Calculations with LDA, run in FLEUR, are used to find the strain along [0001] under uniaxial stress at which Zn2SeS (P3m1) has a band gap of 1.379 eV to within 0.005 eV. Before the calculations, the structures were relaxed using PBEsol. The available settings are limited to -2.25, -1.5, -0.75 and 0 %.

A first run at 0 % yields 1.342 eV. The search began at one end of the range, where the value came out too low. Moving to the only side left, -1.5 % gives 1.418 eV. From the last two runs, a linear estimate places the target at roughly -0.73 %. The run at -0.75 %, the nearest setting, yields 1.382 eV. This is within the tolerance, so the search ends.